Looking for the biaxial strain in the (001) plane that gives AlAgSe2 (I-42d) the wanted mean nearest-neighbour distance

We want the mean nearest-neighbour distance of AlAgSe2 (I-42d) at 2.4564 Å, within 0.0005 Å, and need the biaxial strain in the (001) plane that gets us there. Method: AM05, program: VASP. The available settings are limited to -1, -0.5, 0, +0.5 and +1 %, and the answer must be sought among these.

Starting point -0.5 %, result 2.4589 Å.

The value so far is too high. Since stretching a crystal usually moves its atoms apart, the next run uses -1 %, which gives 2.4565 Å.

That matches 2.4564 Å within the tolerance. Search finished.